**A worked example: screening crystals of space group P-62m by density**

Here we search among 14 crystals of space group P-62m for a density of 2.598 g/cm³. A result within 0.300 g/cm³ counts as a match. We calculate the candidates one after another with r2SCAN in VASP.

We already know the mean atomic mass of every candidate. It is shown in the table below.

```
candidate   mean atomic mass (u)
Y3CoO6                      42.2
TiCrP                       43.6
YGaPt                      117.9
Ca2PH3O6                    17.5
Hg2SnF6                     70.4
ScHf5                      156.2
YAgSi                       75.0
Lu3Sc5S                     86.9
Lu3Sc5Te                    97.5
GaPd2                       94.2
K3Ta3B2O12                  43.7
Lu3Sc5Se                    92.1
PbBi5                      208.7
YAlNi                       58.2
```

When we choose among the candidates, a pattern from earlier results helps. In crystals of space group P-62m, those with a higher mean atomic mass mostly also have a higher density. We begin the search with YAgSi. The result is 6.228 g/cm³. The result is above the target. Moving to a lower mean atomic mass leads to Ca2PH3O6, whose mean atomic mass is 17.5 u. The calculation gives 2.792 g/cm³. This matches the target of 2.598 g/cm³, so this crystal is the one we were looking for. The search took two runs.